The minimum direct gap of LiF (rock salt) should come to 10.17 eV, within 0.09 eV. I searched for the pressure that does this, using PBE in Quantum ESPRESSO. We can only run it at 0, 5, 10, 15 and 20 GPa.

The starting point was 0 GPa, which gave 8.83 eV. The first run used a setting at one end of the range, and its value was too low. So only settings on one side are left. Next I tried 5 GPa. It gives 9.40 eV. A straight line through the last two runs reaches the target at about 11.8 GPa. The nearest available setting is 10 GPa. It gave 9.90 eV. A linear estimate from the last two runs puts the target near 12.7 GPa. I used 15 GPa, the closest setting available. The result was 10.33 eV. The search ends without a match. The target of 10.17 eV lies between the results for 10 GPa and 15 GPa, which are neighbouring settings. Both miss the tolerance. 15 GPa comes closest, with 10.33 eV. A line between the two points gives about 13.1 GPa.